Using VASP with PBEsol, we search for the biaxial strain in the (001) plane at which the volume per atom of ZnIn2Se4 (Aem2) equals 26.800 Å³ within 0.060 Å³. Calculations are possible at -2.4, -1.2, 0, +1.2 and +2.4 %, but not at any setting in between.

The first calculation is made at 0 % and gives 26.489 Å³.

At this stage the value is too low. We know that stretching a crystal usually gives it more volume, so we move to +1.2 % and obtain 26.790 Å³.

This is within the tolerance, so the search stops here.